The question here is which of 13 crystals of space group P2_1/m has a mean nearest-neighbour distance of 1.56 Å, within 0.02 Å. I calculated the mean nearest-neighbour distance for one candidate at a time with LDA in SIESTA.

The search draws on the known mean atomic mass of each candidate, given in this table.

| candidate | mean atomic mass (u) |
|---|---|
| HfS3 | 69 |
| Ti2CuRu | 65 |
| K4SiSnO6 | 33 |
| HfTiB2 | 62 |
| Mo2SeS3 | 61 |
| Si2CN4 | 18 |
| CoPdSi2 | 55 |
| MoSnS4 | 57 |
| CdSnO2 | 66 |
| ZnSnO2 | 54 |
| NbPtSe4 | 101 |
| PtIrSi2 | 111 |
| SiGe2Sb4 | 94 |

The choice was guided by earlier results for crystals of space group P2_1/m, in which a higher mean atomic mass mostly came with a larger mean nearest-neighbour distance.

1. I began with K4SiSnO6, which gave 2.06 Å.
2. The value was too high. Si2CN4 has a lower mean atomic mass (18 u) and gave 1.57 Å.

That places the crystal within the tolerance, and the search among the candidates ended there.